How I picked one of the crystals of space group Pm for its formation energy

To find which of 12 crystals of space group Pm reaches a formation energy of -1.26 eV/atom (within 0.04 eV/atom), I ran PBEsol in Quantum ESPRESSO on one candidate after another. The table below lists the volume per atom of every candidate, as known from earlier calculations.

```
candidate      volume per atom (Å³)
CoNi2PtSi2Ge2                  13.1
ScNbNi2                        14.7
Al5InP4N2                      17.4
Al3GaSb2As2                    25.7
Al3InAsN3                      14.1
NbVO5                          12.2
Zr3HfSi4                       17.1
NbPt4MoSi6                     14.8
Ga4SbAs2P                      23.4
Al6GaBN8                       10.0
GaInSbP                        26.7
ZnCd3Se4                       26.6
```

For crystals of space group Pm, earlier results show that those with a larger volume per atom mostly have a higher formation energy, so I used that to guide the choice.

First I calculated CoNi2PtSi2Ge2 and got -0.48 eV/atom. This is too high, so a crystal with a smaller volume per atom is next: Al6GaBN8, with 10.0 Å³. It gives -1.25 eV/atom. This is the one, and the search ends here.